For TaP (WC type), the question is which share of P replaced by C brings the lattice parameter a to 3.248 Å within 0.010 Å. Calculations with PET-OMAD-S in UPET were used to find out. In practice, runs were possible at the following settings and no others: 0, 33.3, 66.7 and 100 %.

Starting at 66.7 % gives a value of 3.124 Å. Since this is too low and a single run gives no direction, a second run followed at 0 %, giving 3.273 Å. The target is bracketed by the runs at 0 % and 66.7 %, and the run at 33.3 %, in between, gives 3.212 Å. No setting gave a result within the tolerance. The target of 3.248 Å lies between the results for 0 % and 33.3 %, which are neighbouring settings, but neither is close enough. The nearer of the two is 0 %, with 3.273 Å, and a straight line between the two results reaches the target at about 14 %.